At what biaxial strain in the (100) plane does the mean nearest-neighbour distance of SiGe3 (P-4m2) reach 2.3966 Å, to within 0.0020 Å? We answer this with calculations using PBEsol in GPAW 26.7.0. Only the settings -3, -2, -1 and 0 % can be computed. Intermediate values are not available.

Starting at 0 %, the result is 2.4241 Å. It is known that stretching a crystal usually moves its atoms apart. With the present result too high, that points us towards −2 %, and the calculation there gives 2.3955 Å.

This meets the target of 2.3966 Å within the tolerance, and the search ends after two runs. Interpolated between the runs, the setting for exactly 2.3966 Å comes out at about −1.92 %.